Among 15 films that contain iron, we looked for a crystal whose net spin moment per atom came to 2.25 μB, to within 0.07 μB, running r2SCAN in the unnamed code for one candidate at a time. All the crystal structures had been relaxed beforehand with PBEsol, and those were the structures the calculations used. From earlier calculations we already had the density of states near the Fermi level of each candidate, listed below.

```
candidate          crystal structure                     film  DOS within 0.2 eV of the Fermi level (states/eV per atom)
Fe5CoNi2(010)                   Cmm2                    9.6 Å                                                      0.696
Fe6AuPt(111)                       –   8 Å, Au at the surface                                                      1.048
Fe3Pt(111)                Cu3Au type                   10.6 Å                                                      0.996
Mn2Fe3Co4Ni6(100)                  –  11 Å, Mn at the surface                                                      0.723
Fe2CoNi2(110)                 I4/mmm                    7.0 Å                                                      0.952
Fe2O3(0001)                     R-3c                    4.4 Å                                                      0.471
Fe3Co(001)                         –  14 Å, Co at the surface                                                      0.779
FeMoSi2(001)                    P2_1                    4.7 Å                                                      0.769
FeCo2Ni2(100)                      –  11 Å, Co at the surface                                                      0.930
LiFeO2(11-20)                   R-3m                    5.6 Å                                                      0.561
MnFe2(10-10)                   P-3m1                    6.8 Å                                                      0.828
Fe2CoNiB2(110)                  Fmm2                    5.3 Å                                                      0.535
FeNi3(100)                    I4/mmm                    7.0 Å                                                      0.855
FeNi3Si4(001)                      –   9 Å, Fe at the surface                                                      0.383
Mn4Fe9Co2(001)                     –  13 Å, Co at the surface                                                      0.826
```

The choice was guided by earlier results for films that contain iron, where those with a higher density of states near the Fermi level mostly also had a larger net spin moment per atom.

The search began with Fe5CoNi2(010), at 2.15 μB. With the result below the target, we chose Mn2Fe3Co4Ni6(100), which had a higher density of states near the Fermi level at 0.723 states/eV per atom, and got 1.88 μB. For Mn2Fe3Co4Ni6(100) the value went the wrong way, which showed that density of states near the Fermi level did not tell the whole story. The search continued. To bring the value up, the next pick had a higher density of states near the Fermi level. It was Mn4Fe9Co2(001), whose density of states near the Fermi level was 0.826 states/eV per atom, and the result was 2.02 μB. We drew a straight line through the last two points, which hit the target at a density of states near the Fermi level of about 0.995 states/eV per atom. The closest remaining candidate was Fe3Pt(111) (0.996 states/eV per atom), and it came out at 2.29 μB. That result met the target, and we were done after four runs.